At which strain along [100] under uniaxial stress does the band gap of Ga3AsP2 (P-4m2) reach 2.571 eV, within 0.010 eV? This was determined by PBE0@PBE calculations in GPAW 26.7.0. The crystal structures used here had previously been relaxed with PBEsol. Calculations are available only at 0, +0.75, +1.5 and +2.25 %.

The value obtained at 0 %, the starting point, is 2.714 eV. With the first run at the outermost setting and its value too high, only settings on the opposite side are left to consider. The next run, at +0.75 %, gives 2.697 eV. Continuing beyond the last setting to +2.25 % gives 2.469 eV, as the previous step had not gone far enough. A straight line through the last two runs reaches the target at about +1.58 %. The nearest available setting, +1.5 %, gives 2.570 eV. This result is close enough to the target, within the stated tolerance, and the search ends at this point.